We want to know the biaxial strain in the (0001) plane at which WMo3N4 (P3m1) has an in-plane stress of 7.958 GPa, to within 1.000 GPa. The runs below were done with LDA in the unnamed code. Results can be looked up for the settings -1.6, -0.8, +0.8 and +1.6 %, but not for any intermediate setting.

At −1.6 %, the first run gives −13.424 GPa. We know that more stretching needs more tensile stress. With the value too low, the next run uses +0.8 % and gives 5.915 GPa. That moved in the right direction but fell short, so we go on to +1.6 % and get 11.457 GPa. For the settings available, 7.958 GPa cannot be hit. It lies between the results of the neighbouring settings +0.8 % and +1.6 %, and neither is within the tolerance. The nearest result is 5.915 GPa, from +0.8 %. Drawing a straight line between the two gives about +1.09 % for the target.